We looked for the biaxial strain in the (001) plane at which the strain normal to the plane of CdTe (zinc blende) comes to 1.31 %, allowing a tolerance of 0.20 %. Each run used Stillinger-Weber in LAMMPS. Calculations are available only at the following settings: -2.4, -1.2, +1.2 and +2.4 %.

The search begins at -2.4 %, which gives 2.45 %. The value so far is too high. Since a crystal that is stretched in a plane usually gets thinner across it, the next setting to try is +1.2 %, which gives -1.22 %.

A straight line through the last two runs reaches the target at about -1.3 %. The nearest available setting is -1.2 %, which gives 1.22 %. The search is finished: the result lies within the tolerance, reached in three runs.